# Search over biaxial strain in the (0001) plane for a target density of VGe2SbTe5 (P3m1)

At which biaxial strain in the (0001) plane does the density of VGe2SbTe5 (P3m1) reach 6.47 g/cm³, within 0.01 g/cm³? rev-vdW-DF2 calculations in VASP answer this. Calculations are available only at -1.6, -0.8, 0, +0.8 and +1.6 %.

A first calculation at 0 % yields 6.35 g/cm³. The value so far is too low. Since stretching a crystal usually lowers its density, the next run uses −0.8 %, which gives 6.41 g/cm³. A linear estimate through the last two points gives about −1.60 %, so the next run is at −1.6 %. It yields 6.47 g/cm³. This is within the tolerance of the target, and the search ends after three runs.